Task: find the biaxial strain in the plane normal to [111] at which the pressure of BAs (zinc blende) reaches 7.08 GPa within 0.40 GPa, using PBEsol calculations in the unnamed plane-wave code. The calculations can be run at -2.5, -2.08, -1.25 and +0.42 % and at no other setting.

At +0.42 %: -1.02 GPa. So far the value is too low, and stretching a crystal lowers the pressure in it. This points to -2.08 %, giving 5.64 GPa. Drawing a straight line through the last two results gives roughly -2.62 %. The closest setting, -2.5 %, yields 6.90 GPa. This matches 7.08 GPa within the tolerance. The search ends after three runs.